The bulk modulus we want: a search through crystals that contain indium

The question is which of 15 crystals that contain indium has a bulk modulus of 148.3 GPa, within 5.0 GPa. I calculate the bulk modulus with PBEsol in the unnamed plane-wave code, one candidate at a time. The mean nearest-neighbour distance of each candidate is known from earlier calculations and appears in the table below.

| candidate | structure | mean nearest-neighbour distance (Å) |
|---|---|---|
| Ga4In3P7 | R3m | 2.393 |
| Ca2In2O5 | Pmm2 | 2.075 |
| Ga3In2As2P3 | R3m | 2.423 |
| AlIn5N6 | P31m | 2.042 |
| In3Ru2Pb | Fmmm | 2.748 |
| In3AsP2 | P-4m2 | 2.565 |
| Al3Ga2InSb4P2 | C2 | 2.538 |
| GaInAg2Te4 | I-4 | 2.687 |
| GaIn2N3 | Imm2 | 2.019 |
| Ga2InN3 | P6_3mc | 1.971 |
| Al3In3SbAs4P | Cm | 2.480 |
| ScIn3O6 | R3 | 2.101 |
| InAuPd2Sn2 | P-3m1 | 2.791 |
| AlGa2InSb2AsP | Cm | 2.486 |
| In4CdSb4S | R3m | 2.728 |

The choice follows a trend from earlier results for crystals that contain indium: a larger mean nearest-neighbour distance mostly comes with a lower bulk modulus.

My first calculation is for In3AsP2 and gives 63.0 GPa.

Since the result lies below the target, I pick GaIn2N3, whose mean nearest-neighbour distance is smaller at 2.019 Å. It gives 149.6 GPa.

This meets the target 148.3 GPa within the tolerance, and the search ends with this crystal.